### Looking through crystals of space group P1 for a target band gap

The goal here is to find, among 12 crystals of space group P1, a crystal with a band gap of 1.878 eV, within 0.200 eV. Each candidate is calculated separately with HSE06@PBE in GPAW. Before these calculations, the structures had been relaxed with another method, r2SCAN.

The following table shows the known mean atomic mass of each candidate.

```
candidate,mean atomic mass (u)
Na6B2Se5S,42
Mg3ZnSi2Ge2O12,27
Cs3P2Br4Cl5,68
Al2Ga4As5P,62
TaNbO5,51
CdPb3Te2SeS,138
In2CdTe4,122
Ba3SrMo4O16,47
ZnAg2HgAs2S6,69
Zr3Si6Ge3N16,32
Hf3Si6Ge3N16,41
AlAgTeS,74
```

We can narrow the search with a trend seen in earlier results for crystals of space group P1: those with a higher mean atomic mass mostly have a smaller band gap.

The search starts with Hf3Si6Ge3N16, which gives 4.338 eV.

The value lies above the target. We therefore choose a crystal with a higher mean atomic mass, namely AlAgTeS (74 u), which gives 1.923 eV.

The search ends here, as this crystal matches what we were looking for.